### Matching a chosen formation energy within a set of crystals that contain aluminium

Goal of this workflow: among 10 crystals that contain aluminium, find one whose formation energy is within 0.1000 eV/atom of -1.5104 eV/atom. The candidates are calculated one at a time in Quantum ESPRESSO at the PBEsol level.

To guide the choice, here is the known mean atomic mass of each candidate.

\begin{tabular}{lrr}
\hline
candidate & structure & mean atomic mass (u) \\
\hline
TiAl8NiCu2 & P422 & 37 \\
NbAl2Ru3 & P4/mmm & 75 \\
AlIn2Sb3 & Pm & 104 \\
Al2SiO5 & C2/c & 20 \\
AlGaAg2O4 & C2/m & 47 \\
Al3Ga2BN6 & P31m & 26 \\
TaMnAlNi & F-43m & 80 \\
Al2Ni & P-3m1 & 38 \\
Al2GeO5 & Pnma & 26 \\
Al6Pt3Rh & P3m1 & 85 \\
\hline
\end{tabular}

Previous results for crystals that contain aluminium show formation energy mostly increasing with mean atomic mass, so the candidates are chosen with that in mind.

Our first calculation is for Al2GeO5, with a result of -2.5576 eV/atom. We need to go up, so we try AlGaAg2O4, whose mean atomic mass of 47 u is higher. The calculation gives -1.5347 eV/atom. That matches -1.5104 eV/atom within the tolerance, so this crystal is the one, found after two runs.